## Search among crystals of space group R3m for a set volume per atom

Which of these 16 crystals of space group R3m has a volume per atom of 14.6 Å³, within 0.9 Å³? We calculate the volume per atom one candidate at a time, using MACE-MPA-0 in MACE.

Known mean atomic mass for all candidates:

```
candidate	mean atomic mass (u)
Cd2SnPb2S5	91.8
AlHO2	15.0
Al2In5Sb7	105.7
AlB4N5	14.0
YTaNi2Sn2	104.1
ZrTaSiN	78.6
PtPbTeS	140.5
LiBTe2	68.2
Li4In2CoCu	47.5
Si3GeSnC3	39.0
In7As2P5	79.2
In4SbAsP2	89.7
Si3Ge2Sn3	73.2
ScGaO3	32.5
Mn2CoAgSb2	86.7
MgHgS2	72.3
```

Earlier results for crystals of space group R3m show that a higher mean atomic mass mostly goes with a larger volume per atom. This guides the choice. Run 1 is AlB4N5. The volume per atom comes out at 6.8 Å³. Too low, so we look for a higher mean atomic mass. Li4In2CoCu has 47.5 u. It gives 15.6 Å³. The last two results, on a straight line, point to a mean atomic mass of about 43.7 u. Si3GeSnC3 (39.0 u) is nearest and gives 14.2 Å³. This is the crystal in question, and the search is done.